We are given 10 crystals of three elements. We look for one whose mean nearest-neighbour distance equals 2.781 Å to within 0.050 Å. Each candidate is calculated separately with SevenNet-l3i5 in SevenNet 0.13.0. The mean atomic mass of each candidate is already known. It is listed below.

```
candidate  structure  mean atomic mass (u)
GaIn3O6          R-3                    51
YScN2           C2/m                    40
Ti3NbCo8       P-4m2                    59
Li2PtSb        F-43m                    83
CsRbBr2       P4/mmm                    95
In4As3N        P-43m                    87
AlTlSb2        P-4m2                   119
MnGa2O4       spinel                    37
Co2NiRu2         R3m                    76
Cs2RbCl3      I4/mmm                    76
```

For crystals of three elements, earlier results link the mean atomic mass to the mean nearest-neighbour distance. A higher mean atomic mass mostly comes with a larger mean nearest-neighbour distance. The search follows this trend. Step 1: calculate GaIn3O6. The result is 2.084 Å. That value is too low. A higher mean atomic mass should help, so we try Li2PtSb (83 u). The result is 2.754 Å. This lies within the tolerance. The search therefore stops at this crystal.